For In4TeS3 (single layer), which biaxial strain in its plane brings the band gap to 1.72 eV? We accept a result within 0.01 eV. Calculations are done with PBE, using CP2K 2026.2. Runs are possible only at 0, +1, +2 and +3 %.

Starting at +3 % gives 1.63 eV. As the first run was made at an end of the range and fell short, there is just one direction left to explore. Trying +2 % gives 1.67 eV. The linear estimate from the last two runs is about +0.8 %. We take +1 %, the closest available setting. The result is 1.72 eV. The result lies within the tolerance, so the search is over.